Picking a crystal from the films with (11-20) faces by its electron affinity

Target: an electron affinity of 1.263 eV, within 0.100 eV, among 11 films with (11-20) faces. Calculations are r2SCAN in the unnamed code, one candidate per run.

The band gap for every candidate is known from previous runs. Here they are:

| candidate | crystal structure | film | band gap (eV) |
|---|---|---|---|
| Zn4SeS3(11-20) | P3m1 | 9.6 Å | 2.875 |
| GaInSb2(11-20) | P3m1 | 9.1 Å | 1.161 |
| MgZnSeS(11-20) | P3m1 | 10.1 Å | 3.081 |
| Zn3Hg2SeS4(11-20) | R3m | 4.0 Å | 2.242 |
| Ga4SbAsP2(11-20) | R3m | 6.1 Å | 0.475 |
| GaInAsN(11-20) | R3m | 5.7 Å | 0.515 |
| AlGaO3(11-20) | R-3 | 4.9 Å | 2.758 |
| Sc2SeC(11-20) | R3m | 11.4 Å | 1.327 |
| CdSe(11-20) | NiAs type | 10.2 Å | 1.109 |
| Li2HCl(11-20) | R-3m | 5.0 Å | 4.011 |
| NaLiCl2(11-20) | R-3m | 7.5 Å | 5.590 |

I go by a trend among films with (11-20) faces: a larger band gap usually comes with a smaller electron affinity.

For Zn3Hg2SeS4(11-20), the first candidate, the result is 3.767 eV. Above target. Next candidate: NaLiCl2(11-20), band gap 5.590 eV, which is larger. It gives 1.286 eV. NaLiCl2(11-20) meets the target with 1.286 eV, after two runs.